This example shows how to search 16 crystals of space group C2/m for a maximum zone-centre phonon frequency without LO shift of 425.49 cm⁻¹, to within 20.00 cm⁻¹, by calculating the maximum zone-centre phonon frequency without LO shift of one candidate at a time with PET-OMat-S in UPET.

Before we start, here is the mean atomic mass of each candidate, which is known in advance.

| candidate | mean atomic mass (u) |
|---|---|
| Co5Si3Ge2 | 52 |
| Ti2AlN3 | 27 |
| YGaInP3 | 61 |
| Si | 28 |
| Sn5Te4Se | 118 |
| NbW3Si8 | 72 |
| In2Ag3Sn2 | 113 |
| Fe6Ru | 62 |
| Fe5Co2 | 57 |
| MnCoSb6 | 106 |
| W2MoSi6 | 70 |
| Sc7AlN8 | 28 |
| HfNb2WO8 | 56 |
| ZrHfV4N6 | 46 |
| W6C5 | 106 |
| Al7Co | 31 |

A helpful pattern from earlier results on crystals of space group C2/m is that a higher mean atomic mass usually comes with a lower maximum zone-centre phonon frequency without LO shift. We follow it when choosing.

We start with Sc7AlN8, whose maximum zone-centre phonon frequency without LO shift comes out as 668.51 cm⁻¹. Since the value is too high, we look for a higher mean atomic mass. W2MoSi6 has 70 u, and its result is 430.84 cm⁻¹. That is within the tolerance. W2MoSi6 has the required value, 430.84 cm⁻¹, found in two runs.